Calculations with MACE-MPA-0 in MACE are used to find the biaxial strain in the (100) plane that brings the mean nearest-neighbour distance of Si3Ge5Sn2 (I-4m2) to 2.503 Å within 0.002 Å. Only the following settings can be evaluated: -1.5, 0, +1.5 and +3 %.

The search begins at 0 %, which gives 2.492 Å. With the result too low, the next setting is chosen on the side indicated by physics: stretching a crystal usually moves its atoms apart. The run at +1.5 % returns 2.502 Å. The result agrees with the target of 2.503 Å within the tolerance, so no further runs are needed.